## Adjusting the strain along [0001] under uniaxial stress to obtain a given band gap in GaBP2 (R3m)

At which strain along [0001] under uniaxial stress does the band gap of GaBP2 (R3m) come to 0.72 eV, within 0.01 eV? I answered this with calculations using rSCAN in GPAW. Only -1, -0.5, 0, +0.5 and +1 % can be used as settings.

The first run, at 0 %, gives 0.69 eV. Because the result is too low and a single point gives no direction, the next run was at -0.5 %. It yields 0.72 eV. The value is within the tolerance, so the search was complete after two runs.